The electron affinity of films with (110) faces: a search for a target value

We seek, among 9 films with (110) faces, a crystal with an electron affinity of 5.872 eV. A deviation of 0.100 eV is accepted. Each candidate is calculated separately with PBEsol, using GPAW 26.7.0. For each candidate, the mean nearest-neighbour distance has already been calculated. We collect these values here.

\begin{tabular}{lrrr}
\hline
candidate & crystal structure & film & mean nearest-neighbour distance (Å) \\
\hline
GaCuSe2(110) & I-42d & 11.9 Å & 2.375 \\
KCl(110) & CsCl type & 13.2 Å & 3.207 \\
BN(110) & zinc blende & 3.8 Å & 1.482 \\
Ba2CaMoO6(110) & Fm-3m & 8.8 Å & 2.109 \\
RbBr(110) & rock salt & 7.3 Å & 3.368 \\
NaCl(110) & rock salt & 9.9 Å & 2.735 \\
ZnSe2(110) & Pa-3 & 4.4 Å & 2.416 \\
CdS(110) & zinc blende & 12.5 Å & 2.478 \\
BAs(110) & zinc blende & 16.9 Å & 2.049 \\
\hline
\end{tabular}

Among films with (110) faces, a larger mean nearest-neighbour distance mostly goes with a smaller electron affinity. We use this to guide the search. The first candidate is RbBr(110). Its electron affinity comes out as 1.726 eV. The result lies below the target. We therefore turn to a crystal with a smaller mean nearest-neighbour distance: BAs(110), at 2.049 Å. Its value is 4.873 eV. A linear estimate from the last two results points to a mean nearest-neighbour distance near 1.630 Å. The closest candidate left is BN(110), with 1.482 Å. Its value is 5.878 eV. With 5.878 eV for BN(110), the target is met. The search is finished after three runs.